We searched among 10 crystals of space group P6_3/m for one with a band gap of 4.9 eV, within 0.2 eV, calculating the band gap with PBE+D3(BJ) in VASP for one candidate at a time. For each candidate, the mean nearest-neighbour distance obtained in earlier calculations is given in the table below.

| candidate | mean nearest-neighbour distance (Å) |
|---|---|
| Si3Bi2O9 | 1.708 |
| La2Si3O9 | 1.738 |
| Si3Sb2O9 | 1.686 |
| Sr3GaN3 | 2.188 |
| Si3N4 | 1.735 |
| LaCl3 | 2.941 |
| LaBr3 | 3.091 |
| Si3As2O9 | 1.660 |
| Ge3N4 | 1.858 |
| Ge3Sb4 | 2.737 |

Earlier results for crystals of space group P6_3/m link a larger mean nearest-neighbour distance to a smaller band gap in most cases, and this tendency served as a guide in choosing among them. We began with La2Si3O9, for which the calculation yields 4.5 eV. The value falls short of the target, and we therefore selected Si3As2O9, whose mean nearest-neighbour distance of 1.660 Å is smaller. Its calculation gives 4.8 eV. Its value matches the target of 4.9 eV within the tolerance, so this is the crystal that was sought.